**Search over biaxial strain in the (001) plane for a target volume per atom of CuPb2TeO6 (I4/m)**

The aim was to find the biaxial strain in the (001) plane at which the volume per atom of CuPb2TeO6 (I4/m) reached 12.84 Å³, within 0.01 Å³. Each run was an r2SCAN+rVV10 calculation in the unnamed code. The calculations could be set up only at the following settings: -1, 0, +1 and +2 %.

At 0 %, the first result was 12.78 Å³. The value so far was too low. Since stretching a crystal usually gives it more volume, the next run used +2 %, which gave 12.90 Å³. From the last two runs, a linear estimate placed the target near +1.0 %. The closest setting that could be used was +1 %, where the value was 12.84 Å³. Since this lay within the tolerance, the search was complete.